The pressure at which AlCd3Ni3As (Pmm2) reaches a chosen lattice parameter b

At which pressure does AlCd3Ni3As (Pmm2) have a lattice parameter b of 8.207 Å, within 0.020 Å? To find out, we run PET-OMat-S calculations in UPET 0.3.1 at several settings. Calculations are available only at 0, 2.5, 5 and 7.5 GPa, so the answer has to be chosen from among these settings.

A first calculation at 2.5 GPa yields 8.414 Å. The result up to now is too high. It is known that pressure usually shortens the lattice parameters, so the setting should be changed in that sense, and we therefore try 7.5 GPa, obtaining 8.205 Å. That is close enough to the target, and the search is complete after two runs. An interpolation between the runs puts exactly 8.207 Å at roughly 7.45 GPa.